Finding a crystal with a set band gap among crystals of space group Cm

The goal is a band gap of 1.799 eV, to within 0.100 eV, among 13 crystals of space group Cm. Candidates are calculated one after another with PBE in VASP. All crystal structures had been relaxed with PBEsol before these calculations.

The mean atomic mass of each candidate, known beforehand, is listed below.

```json
[
  {"candidate": "Ge4SnTe5", "mean atomic mass (u)": 104.72},
  {"candidate": "Li2AlGa2Sn", "mean atomic mass (u)": 49.84},
  {"candidate": "NbVMn2O7", "mean atomic mass (u)": 33.25},
  {"candidate": "AlGa3O6", "mean atomic mass (u)": 33.21},
  {"candidate": "Ga2In2Sb3As", "mean atomic mass (u)": 101.16},
  {"candidate": "ScAl4GaN6", "mean atomic mass (u)": 25.55},
  {"candidate": "Cs2Cu2Br3Cl3", "mean atomic mass (u)": 73.90},
  {"candidate": "ZrCu", "mean atomic mass (u)": 77.39},
  {"candidate": "Ga3InSb2As2", "mean atomic mass (u)": 89.67},
  {"candidate": "Ni7IrSi8", "mean atomic mass (u)": 51.73},
  {"candidate": "YSc5InN7", "mean atomic mass (u)": 37.61},
  {"candidate": "Sc2Zn2GaInO8", "mean atomic mass (u)": 38.09},
  {"candidate": "ZrHfGe2O8", "mean atomic mass (u)": 45.25}
]
```

In earlier results for crystals of space group Cm, mean atomic masses and band gaps mostly move in opposite directions: a higher mean atomic mass, a smaller band gap. The selection follows this trend. The calculation for Ga2In2Sb3As, the first candidate, yields 0.000 eV. Too low, so next comes a crystal with a lower mean atomic mass: Cs2Cu2Br3Cl3, at 73.90 u. It gives 0.000 eV. The result is below the target. We move to a lower mean atomic mass and take Sc2Zn2GaInO8 (38.09 u), which gives 1.834 eV. It meets the target 1.799 eV, and the search ends with this crystal.